### A crystal with a specified ionisation energy from among films with (001) faces

Calculations with VASP at the r2SCAN level were carried out candidate by candidate to find which of 9 films with (001) faces has an ionisation energy of 3.660 eV within 0.070 eV. Structural relaxation preceded these calculations and was done with PBEsol. Earlier calculations provide the band gap for every candidate, as summarized below.

```
candidate      crystal structure                     film  band gap (eV)
Si(001)                  diamond         13.6 Å, H-capped            1.2
ScN(001)               rock salt                   18.0 Å            0.2
LiInO2(001)             I4_1/amd                    9.3 Å            1.6
KCl(001)               rock salt                   18.7 Å            5.8
Li2CO3(001)                 C2/c                    8.4 Å            5.8
TiGeO4(001)              P-42_1m                   11.8 Å            2.1
MgS(001)               rock salt                   15.5 Å            3.5
RhAsTe(001)                    –  12 Å, As at the surface            0.2
TiMoN2O2(001)               C2/m                   18.9 Å            1.6
```

Since earlier results for films with (001) faces show that a larger band gap mostly goes with a higher ionisation energy, the candidates are chosen with this in mind.

A first calculation for TiMoN2O2(001) gives 6.613 eV. With the result above the target, we turned to ScN(001), whose band gap of 0.2 eV is smaller, and found 3.698 eV. Since this lies within the tolerance, this crystal is the one that was looked for, and two runs were needed in all.